This search fixes the biaxial strain in the (001) plane for which Ta3WC4 (C2/m) reaches an in-plane stress of 7.1 GPa, give or take 2.0 GPa. Calculations: PET-OMAD-S, UPET 0.3.1. We can run the calculations only at -3, -1.5, +1.5 and +3 %.

First run at -1.5 %: -9.0 GPa.

We know that more stretching needs more tensile stress. With the value too low, the next setting is +1.5 %, and it returns 7.8 GPa.

That lies close enough to 7.1 GPa, and the search ends after two runs.

Between the runs, interpolation places exactly 7.1 GPa at roughly +1.38 %.